The task is to find, among 11 crystals of space group P4/nmm, a crystal whose shear modulus is 27.2 GPa, with a tolerance of 4.0 GPa. Each candidate is calculated in turn using MACE-MPA-0 in MACE 0.3.16. Earlier calculations give the mean nearest-neighbour distance for every candidate, as set out in the following table.

| candidate | mean nearest-neighbour distance (Å) |
|---|---|
| SrTiN2 | 2.10 |
| YScN2 | 2.27 |
| HfTiN2 | 2.12 |
| VAu | 2.63 |
| CrFeAs | 2.43 |
| NbWC | 2.13 |
| GdSeS | 2.84 |
| AlAuTeSe | 2.64 |
| CaScSi | 2.92 |
| CoNiSn4 | 2.69 |
| BaSrTiNbO6 | 2.17 |

Within crystals of space group P4/nmm, earlier calculations suggest that a larger mean nearest-neighbour distance usually comes with a lower shear modulus. That tendency guides which candidate is tried next.

The search begins with VAu, for which the calculation gives 42.6 GPa. That is too high, so the next candidate is a crystal with a larger mean nearest-neighbour distance: CoNiSn4, whose mean nearest-neighbour distance is 2.69 Å. It gives 33.6 GPa. The result is above the target. We therefore move to a larger mean nearest-neighbour distance and take GdSeS (2.84 Å), which gives 36.4 GPa. This goes against the rule of thumb: GdSeS lies further from the target than before. Mean nearest-neighbour distance is therefore not all that matters, and we carry on. Since the value exceeds the target, the next candidate should have a larger mean nearest-neighbour distance. This is CaScSi, at 2.92 Å, which yields 29.2 GPa. This crystal is therefore the one we were looking for, and no further candidates need checking.